At which pressure does the lattice parameter c of TaSi5Ge6 (P-4m2) reach 17.004 Å, within 0.010 Å? PBEsol calculations in GPAW answer this. Runs are possible at 0, 2, 4 and 6 GPa, and at no other setting.

A first run at 0 GPa returns 17.199 Å. We know that pressure usually shortens the lattice parameters. With the current value too high, this points to 4 GPa, which yields 17.002 Å. With this run the target 17.004 Å is met within the tolerance. The search is complete after two runs.